## Finding the biaxial strain in its plane that gives GeTeSe (single layer) the wanted mean nearest-neighbour distance

We want the biaxial strain in its plane at which GeTeSe (single layer) has a mean nearest-neighbour distance of 2.6565 Å, within 0.0006 Å. The calculations for this are done with SevenNet-0 in SevenNet. Only the settings -1, -0.5, 0, +0.5 and +1 % can be used for the runs, so we have to pick from this list.

Our first run is at 0 %. It gives 2.6602 Å. The value so far is too high. Since stretching a crystal usually moves its atoms apart, the next run uses -1 %, and it gives 2.6544 Å. A straight line through the last two runs reaches the target at about -0.64 %. The nearest setting available is -0.5 %, and it gives 2.6567 Å. So the answer is -0.5 %, where the value is 2.6567 Å. That took three runs in all.